For CsPbF3 (cubic perovskite), we look for the share of Pb replaced by Cd that gives a lattice parameter a of 4.48 Å within 0.02 Å. Each run is a calculation with PBEsol in VASP 6.6.1. Runs are available at 0, 33.3, 66.7 and 100 % and at no other settings.

The first run, at 33.3 %, gives 4.69 Å.

The result exceeds the target. With only one run, the direction is not yet known, so 100 % is tried next, giving 4.47 Å. Since this is within the tolerance, the search is complete.